**Screening crystals that contain antimony for a chosen maximum zone-centre phonon frequency without LO shift**

I looked among 14 crystals that contain antimony for a maximum zone-centre phonon frequency without LO shift of 722 cm⁻¹, within 20 cm⁻¹. The maximum zone-centre phonon frequency without LO shift was calculated for one candidate after another, with MACE-MPA-0 in MACE. Values of the mean nearest-neighbour distance from earlier calculations are available for all candidates. They are listed here.

\begin{tabular}{lr}
\hline
candidate & mean nearest-neighbour distance (Å) \\
\hline
GaPd2Sb (Pmn2\_1) & 2.606 \\
CrMoBiSb3 (Pm) & 2.734 \\
B3Sb2As (I-4m2) & 2.205 \\
Zr2TlSbO6 (Amm2) & 2.120 \\
Ag6SbPTe6 (R3m) & 2.754 \\
BiSbO4 (P-4m2) & 2.204 \\
InAu9SnSb (P4mm) & 2.998 \\
Ca3Cu3SbAsP (P-6) & 2.749 \\
KNi2Sb2P2 (Immm) & 2.489 \\
In2CuSbSe2 (I-4m2) & 2.613 \\
AgSbTeSe (P3m1) & 2.960 \\
ScSbO4 (Cmmm) & 2.020 \\
SrHfNi2Sb2 (R3m) & 2.642 \\
Al2GaSbN4 (Pm) & 1.960 \\
\hline
\end{tabular}

For crystals that contain antimony, earlier results indicate that a larger mean nearest-neighbour distance mostly goes with a smaller value of maximum zone-centre phonon frequency without LO shift, and I chose the candidates with this in mind.

I started with AgSbTeSe, which gives 139 cm⁻¹. Too low, so I looked for a smaller mean nearest-neighbour distance and took ScSbO4 (2.020 Å). The result is 714 cm⁻¹. This crystal is the one I was looking for.